Here's a search through 13 crystals of space group R3m that contain phosphorus for a minimum optical phonon frequency of 26 cm⁻¹ (tolerance 2 cm⁻¹). Each minimum optical phonon frequency is a SevenNet-l3i5 calculation in SevenNet 0.13.0, done one candidate at a time.

Known mean atomic mass for all candidates:

<table>
<tr><th>candidate</th><th>mean atomic mass (u)</th></tr>
<tr><td>In4BiAsP2</td><td>100.6</td></tr>
<tr><td>Ga5As2P3</td><td>59.1</td></tr>
<tr><td>Ga2In3AsP4</td><td>68.3</td></tr>
<tr><td>Al3In2As3P2</td><td>59.7</td></tr>
<tr><td>GaB3Sb2P2</td><td>51.0</td></tr>
<tr><td>Al5As3P2</td><td>42.2</td></tr>
<tr><td>GaInAsP</td><td>72.6</td></tr>
<tr><td>AlGa4AsP4</td><td>50.5</td></tr>
<tr><td>AlInP2</td><td>50.9</td></tr>
<tr><td>In5As2P3</td><td>81.7</td></tr>
<tr><td>Al5As2P3</td><td>37.8</td></tr>
<tr><td>MgRhP2</td><td>47.3</td></tr>
<tr><td>Al2GaInP4</td><td>45.3</td></tr>
</table>

Among crystals of space group R3m that contain phosphorus, the earlier data show mean atomic mass and minimum optical phonon frequency mostly moving in opposite directions: a higher mean atomic mass usually means a lower minimum optical phonon frequency. The choice of candidates follows that. First up: Ga2In3AsP4, with a minimum optical phonon frequency of 46 cm⁻¹. That's above the target. Next is In5As2P3, whose mean atomic mass is higher at 81.7 u, and it gives 36 cm⁻¹. Drawing a straight line through the previous two points, the target should be near a mean atomic mass of 95.1 u. The nearest remaining candidate is In4BiAsP2, at 100.6 u, which gives 26 cm⁻¹. It's within the tolerance, so this is the one. Total: three runs.